# Screening crystals that contain aluminium for a specified minimum direct gap

A crystal with a minimum direct gap of 3.4 eV, within 0.3 eV, was sought among 13 crystals that contain aluminium. The minimum direct gap was calculated for one candidate after another with PBEsol in VASP 6.6.1. For each candidate the mean nearest-neighbour distance was known beforehand from earlier calculations, as shown in the following table.

```
candidate           mean nearest-neighbour distance (Å)
ScAlO3 (R3m)                                      1.911
Al3Ga2Sb4As (Imm2)                                2.606
SrLiAlF6 (P312)                                   1.908
Al4Sb3P (Pmm2)                                    2.526
Al2Te3 (Cc)                                       2.597
AlGaHgTe4 (I-4)                                   2.662
LaLu2AlO6 (Pmn2_1)                                1.985
KAlF4 (Cmmm)                                      1.927
Al2GaN3 (Pm)                                      1.901
AlGaSbN3 (Cc)                                     1.904
YSc2AlN4 (I4/mmm)                                 2.142
YSc2AlN4 (C2)                                     2.153
Sc2Zn2AlGaO8 (Pm)                                 1.938
```

Earlier results for crystals that contain aluminium show that those with a larger mean nearest-neighbour distance mostly have a smaller minimum direct gap, and this was used to guide the choice of candidates. A value of 1.1 eV was obtained for AlGaHgTe4, the first candidate. Too low, so the search moved to a smaller mean nearest-neighbour distance, choosing Al4Sb3P at 2.526 Å. It gave 0.6 eV. The rule of thumb did not hold for Al4Sb3P: its result lies further from the target. So more than the mean nearest-neighbour distance counts, and further candidates were calculated. To bring the result up, YSc2AlN4 (C2) was taken next, as its mean nearest-neighbour distance of 2.153 Å is smaller. It gave 0.3 eV. For YSc2AlN4 (C2), the result went the wrong way, which shows that the mean nearest-neighbour distance does not decide everything. The search was continued from there. To bring the result up, Al2GaN3 was taken next, as its mean nearest-neighbour distance of 1.901 Å is smaller. It gave 3.1 eV. The tolerance is met, so this is the crystal that was being looked for.